**Finding the strain along [001] under uniaxial stress that gives SiGe3Sn2N8 (Cm) a chosen density**

The density of SiGe3Sn2N8 (Cm) is to be brought to 6.512 g/cm³, within 0.009 g/cm³, by a suitable choice of strain along [001] under uniaxial stress. The calculations use PET-OMAD-S in UPET. Only the settings -2.4, -1.2, 0, +1.2 and +2.4 % are available for runs.

The search starts at +2.4 %, with a result of 6.486 g/cm³. Here the value is too low, and stretching a crystal usually lowers its density. This points to 0 % as the next setting, which yields 6.573 g/cm³. Following a straight line through the last two runs, the target lies near +1.7 %. The next run uses +1.2 %, the nearest setting, and gives 6.530 g/cm³. The target of 6.512 g/cm³ falls between the results for +1.2 % and +2.4 %, which are adjacent settings, and neither result is close enough. Of the two, +1.2 % comes nearest with 6.530 g/cm³. Interpolating linearly, the target would be met at roughly +1.7 %.